Finding the biaxial strain in the (0001) plane at which BP (wurtzite) reaches a set maximum zone-centre phonon frequency without LO shift

This search finds the biaxial strain in the (0001) plane that gives BP (wurtzite) a maximum zone-centre phonon frequency without LO shift of 836.2 cm⁻¹, within 2.0 cm⁻¹. Each run is an r2SCAN calculation in VASP. Calculations are available only at -1, -0.5, 0, +0.5 and +1 %.

The search starts at 0 %, which gives 817.0 cm⁻¹. One run cannot show the direction for a value below the target. A run at +0.5 % is added and gives 806.8 cm⁻¹.

A straight line through the last two runs reaches the target at about -0.94 %. The nearest available setting, -1 %, gives 837.1 cm⁻¹. This is within the tolerance, so the search ends.